For GeSnO4 (I4_1md), the effective hole mass is to be brought to 1.50 mₑ, within 0.01 mₑ, by choice of biaxial strain in the (001) plane. Each run is a calculation with r2SCAN in GPAW. The structures used here are those relaxed with PBEsol. Only the following settings are available for calculation: -1.5, 0, +1.5 and +3 %.

A first calculation at 0 % returns 1.41 mₑ. Since the value is below the target and one run gives no direction, the next run is at +1.5 %. The result is 1.45 mₑ.

A line through the last two points meets the target at about +3.4 %. The run at +3 %, the nearest setting, yields 1.50 mₑ. The deviation from the target 1.50 mₑ is within the tolerance. The search ends here.